### The thickness of a film with (110) faces at which PdPtS2 (Pmm2) attains a chosen mean nearest-neighbour distance

Here the question is at which thickness of a film with (110) faces the mean nearest-neighbour distance of PdPtS2 (Pmm2) comes to 2.2626 Å (within 0.0010 Å). Calculations with PBEsol in VASP provide the answer. Runs are available at 6, 9, 12.1 and 15.1 Å and at no other settings.

Beginning at 6 Å, we find 2.2501 Å. Because the first run was already at a limit of the range and came out too low, the remaining choices all fall on one side. 9 Å was next in line and produced 2.2626 Å. This meets the target of 2.2626 Å within the tolerance, which concludes the search.